Suppose we want the density of La3Al2FeO9 (P4/mmm) to be 6.97 g/cm³, give or take 0.02 g/cm³. What biaxial strain in the (001) plane is needed? Calculations with PBEsol, using Quantum ESPRESSO, will tell us. Runs are possible at -3.6, -2.4, -1.2 and 0 %, and at no other settings in between or beyond these.

The first run, at 0 %, gives 6.85 g/cm³. So far the value is too low. Since stretching a crystal usually lowers its density, the next setting to try is -2.4 %, which gives 7.07 g/cm³.

Fitting a straight line to the last two runs puts the target at about -1.3 %. Running at the nearest available setting, -1.2 %, we obtain 6.96 g/cm³. This is within the tolerance, so we can stop. At -1.2 % we have 6.96 g/cm³, after three runs in total.